# Thickness of a film with (10-10) faces needed for AgAuSn2 (P-3m1) to reach a target mean nearest-neighbour distance

Calculations with LDA in VASP were run to find the thickness of a film with (10-10) faces that brought the mean nearest-neighbour distance of AgAuSn2 (P-3m1) to 2.744 Å within 0.002 Å. Only the settings 3.7, 7.4, 11.2 and 14.9 Å were available for runs.

At 14.9 Å, the initial run yielded 2.750 Å. The search started from an end setting, where the value was found to be too high. This left settings on one side only. 7.4 Å followed and yielded 2.733 Å.

The target lay between the results at 7.4 Å and 14.9 Å, so 11.2 Å was run next. It gave 2.744 Å. That value lay within the tolerance, and the search was closed.